Calculations with r2SCAN in the unnamed code, performed for one candidate at a time, were used to find which of 14 films that contain titanium has an ionisation energy of 6.97 eV, within 0.10 eV. Below, the candidates are listed together with their band gap, taken from earlier calculations.

| candidate | crystal structure | film | band gap (eV) |
|---|---|---|---|
| SrCaTi2O6(100) | I-42m | 8.1 Å | 2.9 |
| TiS2(110) | Pca2_1 | 12.7 Å | 0.8 |
| TiZnO3(010) | Pna2_1 | 10.2 Å | 3.0 |
| SrTiO3(100) | I4/mcm | 11.0 Å | 2.9 |
| Sr2TiO4(100) | I4/mmm | 7.7 Å | 2.7 |
| HfTiO4(010) | P2/c | 11.2 Å | 3.6 |
| TiPdSi2(010) | Pmc2_1 | 4.8 Å | 0.3 |
| Ti2GeSnO8(001) | Immm | 9.8 Å | 1.8 |
| TiPtGe(110) | half-Heusler | 4.2 Å | 0.2 |
| Hf2Ti2TeO7(100) | – | 12 Å, Te at the surface | 0.6 |
| K2TiF6(10-10) | P-3m1 | 19.8 Å | 5.4 |
| TiO2(100) | C2/m | 11.5 Å | 3.2 |
| TiSiO4(100) | Cmmm | 6.3 Å | 3.6 |
| Sr2TiSnO6(100) | I4/m | 8.5 Å | 3.0 |

For films that contain titanium, earlier results indicate that the ionisation energy is mostly higher where the band gap is larger. This served as a guide in the search. We began with TiSiO4(100), whose ionisation energy comes out as 8.14 eV. Being too high, the value calls for a smaller band gap. For Sr2TiO4(100), with 2.7 eV, the result is 4.11 eV. Following the linear estimate of about 3.3 eV for the band gap, the next candidate was TiO2(100) (3.2 eV), which yields 7.82 eV. Next, SrCaTi2O6(100) was chosen for its smaller band gap of 2.9 eV, since the previous value was too high. It yields 6.39 eV. Being too low, the value calls for a larger band gap. For TiZnO3(010), with 3.0 eV, the result is 6.95 eV. With this result within the tolerance, the crystal meets the target of 6.97 eV, and no further candidates were examined.